Exercise: finding a wanted lattice parameter a among crystals of space group R3c that contain oxygen

Problem: which of 13 crystals of space group R3c that contain oxygen has a lattice parameter a of 5.2008 Å, within 0.0200 Å? We calculate the lattice parameter a one candidate at a time, with PET-OMat-S in UPET. The table below gives the known mean atomic mass of every candidate.

\begin{tabular}{lr}
\hline
candidate & mean atomic mass (u) \\
\hline
VCrO3 & 30.2 \\
TiFeO3 & 30.3 \\
BiFeO3 & 62.6 \\
ScGaO3 & 32.5 \\
TlNiO3 & 62.2 \\
TiNiO3 & 30.9 \\
TiIrO3 & 57.6 \\
HfZnO3 & 58.4 \\
LaBiO3 & 79.2 \\
MnSnO3 & 44.3 \\
TiVO3 & 29.4 \\
AlInO3 & 38.0 \\
TiAlO3 & 24.6 \\
\hline
\end{tabular}

Earlier results for crystals of space group R3c that contain oxygen show a trend. Those with a higher mean atomic mass mostly have a larger lattice parameter a. We use this to guide the choice.

Step 1: calculate TiNiO3. The result is 5.0738 Å. Too low. Next comes AlInO3, with a higher mean atomic mass of 38.0 u. It yields 5.1991 Å. The result agrees with the target 5.2008 Å within the tolerance. The search ends with this crystal after two runs.